This search covers 9 crystals of four elements. The aim is a density of 6.529 g/cm³, within 0.300 g/cm³, calculated with PET-OMAD-S in UPET, one crystal after another. Each candidate comes with a known mean atomic mass, as follows:

| candidate | structure | mean atomic mass (u) |
|---|---|---|
| SrCu2SiS4 | I-42m | 46.38 |
| Al2In2Sb3P | R3m | 84.98 |
| Ta3Nb2VN6 | P31m | 71.97 |
| ZrTaNbN3 | Imm2 | 67.85 |
| TiPtSiGe | P2_1 | 85.92 |
| AlGa2InS6 | R3 | 47.36 |
| AlGaInAs3 | Pmn2_1 | 72.72 |
| Si4GeSnN8 | Pm | 29.70 |
| CaMgSi2O6 | R-3 | 21.65 |

Within crystals of four elements, earlier results show that a higher mean atomic mass mostly means a higher density. The search relies on this rule for these crystals only.

We begin the search at CaMgSi2O6, which yields 3.226 g/cm³. The result lies below the target. Next is AlGa2InS6, whose mean atomic mass is higher (47.36 u), and it yields 4.198 g/cm³. Below target, so a higher mean atomic mass is next: Ta3Nb2VN6 (71.97 u) gives 10.874 g/cm³. That is too high, so we move to a crystal with a lower mean atomic mass: ZrTaNbN3, at 67.85 u. It gives 10.333 g/cm³. The search stops here after four runs. The results so far and the search rule put the wanted mean atomic mass between 47.36 u and 67.85 u, but none of the untried candidates falls in that range. The closest result is 4.198 g/cm³ for AlGa2InS6.